# Hf2S (P6_3/mmc): finding the pressure for a given lattice parameter a

Task: determine the pressure for which the lattice parameter a of Hf2S (P6_3/mmc) equals 3.3247 Å to within 0.0070 Å, using PBE calculations in VASP. We may carry out runs at 0, 4, 8 and 12 GPa and at no intermediate or additional settings.

A first calculation at 0 GPa yields 3.3820 Å. The current result is too high. Given that pressure usually shortens the lattice parameters, 4 GPa is the sensible next choice, and it yields 3.3447 Å. A straight line through the last two runs reaches the target at about 6.1 GPa. The nearest available setting is 8 GPa, which gives 3.3113 Å. The search ends without a match. Settings 4 GPa and 8 GPa sit next to each other and bracket 3.3247 Å, but both miss the tolerance. Of the two, 8 GPa comes closest with 3.3113 Å. Interpolating linearly gives an estimate of about 6.4 GPa for the target.